Screening crystals that contain germanium for effective hole mass

Calculations with r2SCAN+rVV10 in the unnamed code, carried out for one candidate at a time, are used to find which of 12 crystals that contain germanium has an effective hole mass of 2.2 mₑ within 0.1 mₑ. Each candidate's band gap has been determined in earlier calculations. The values are as follows.

| candidate | band gap (eV) |
|---|---|
| MgZnGe2O6 (R3) | 3.83 |
| GeSnPb2F8 (P4mm) | 3.85 |
| PbGeO3 (R32) | 1.43 |
| Cr2SiGeS6 (R3) | 1.27 |
| GeBiSbTe4 (R-3m) | 0.58 |
| GeBi3SbTe7 (P3m1) | 0.65 |
| GeSnPb6Se8 (Cm) | 0.33 |
| Ge2SeS (Pmn2_1) | 1.19 |
| Li4GeCO6 (C2) | 5.01 |
| BaGeO3 (R32) | 1.41 |
| Ca2ZrGeO6 (Amm2) | 3.76 |
| SiGe3Sn4O16 (Immm) | 2.12 |

Earlier results for crystals that contain germanium show that those with a larger band gap mostly have a larger effective hole mass. This trend guides the choice of candidates.

The search begins with GeBiSbTe4, whose effective hole mass comes out as 0.1 mₑ.

A result below the target calls for a crystal with a larger band gap. The next candidate, GeSnPb2F8 (3.85 eV), gives 3.0 mₑ.

This is too high, so a crystal with a smaller band gap is taken next: SiGe3Sn4O16, whose band gap is 2.12 eV. It gives 1.4 mₑ.

Since the result is too low, Ca2ZrGeO6 is chosen next for its larger band gap (3.76 eV). Its calculation yields 1.7 mₑ.

This is too low, so a crystal with a larger band gap is taken next: MgZnGe2O6, whose band gap is 3.83 eV. It gives 2.2 mₑ.

This crystal thus meets the target of 2.2 mₑ within the tolerance and ends the search after five runs.